For LaLuAl2O6 (P-3m1), we look for the pressure that gives a lattice parameter a of 3.46 Å, to within 0.01 Å. Each run is a PET-OMat-S+D3(BJ) calculation in UPET. We can carry out runs at 0, 3, 6, 9 and 12 GPa and at no other settings.

Our first calculation is made at 0 GPa. It gives 3.53 Å. So far the value is too high. Physics gives a clear hint here: pressure usually shortens the lattice parameters. Following that hint, we move to 3 GPa and obtain 3.51 Å.

The result has moved towards the target without reaching it, so we go further, to 9 GPa, and find 3.46 Å. This meets the tolerance, and no further runs are needed.

The following table summarizes each run described so far, keeping the order in which they were made.

| pressure (GPa) | a (Å) |
|---|---|
| 0 | 3.53 |
| 3 | 3.51 |
| 9 | 3.46 |